At which biaxial strain in the (001) plane does the volume per atom of CsTlAs2F12 (P-1) reach 17.82 Å³, within 0.03 Å³? Calculations with PBE in VASP 6.6.1 answer this. For this question the available settings are -3.6, -2.4, -1.2 and 0 %. No other values can be computed.

Starting at -1.2 %, the calculation gives 17.58 Å³.

It is known that stretching a crystal usually gives it more volume. As the value obtained so far is too low, the search moves to 0 %, and the result there is 17.80 Å³. This is close enough to the target to fall within the tolerance, and the search finishes with two runs.